Finding the pressure at which Ga3In2As3P2 (Imm2) attains a chosen mean nearest-neighbour distance

This section concerns the pressure needed for the mean nearest-neighbour distance of Ga3In2As3P2 (Imm2) to reach 2.4502 Å, within a tolerance of 0.0020 Å. I ran PBEsol calculations in VASP at successive settings. Calculations can be carried out only at the following settings: 0, 1, 2 and 4 GPa.

The first run, at 2 GPa, gave 2.4259 Å. It is known that pressure usually brings the atoms closer together. As my value so far was too low, I moved to 0 GPa, where the calculation gave 2.4489 Å. This lies within the tolerance around the target of 2.4502 Å, so I ended the search after two runs.